The search covers 13 crystals that contain indium, looking for one with a band gap of 0.88 eV, within 0.04 eV. Each candidate is calculated separately with r2SCAN+D3(BJ) in GPAW 26.7.0. Earlier calculations give the formation energy of each candidate, as listed below.

```
candidate   structure  formation energy (eV/atom)
Ga2InTeSe2         Cm                       -0.57
In3SbTe6           Pm                       -0.32
Rb2LiInCl6      Fm-3m                       -1.99
LiInS2           P3m1                       -1.10
In2SeS          P-3m1                       -0.71
AlIn2Sb2As       P3m1                       -0.27
Ga3InTe4         P3m1                       -0.42
InB5P2N4         Amm2                        0.09
InBi2SbTe6         Cm                       -0.25
In2Te3           R-3m                       -0.37
InBN2            Pmm2                       -0.02
In8Se5S3           Cm                       -0.70
In2BSb2As        P3m1                        0.11
```

Among crystals that contain indium, a higher formation energy has mostly gone with a smaller band gap in earlier results, and the search uses this to pick candidates. The search starts with Rb2LiInCl6, whose band gap turns out to be 3.64 eV. The result lies above the target. We move to a crystal with a higher formation energy, Ga3InTe4 (-0.42 eV/atom), and get 0.69 eV. A linear estimate from the last two results points to a formation energy near -0.52 eV/atom. The closest remaining candidate is Ga2InTeSe2, with -0.57 eV/atom, and its result is 0.90 eV. That matches the target of 0.88 eV within the tolerance, so the search ends with this crystal.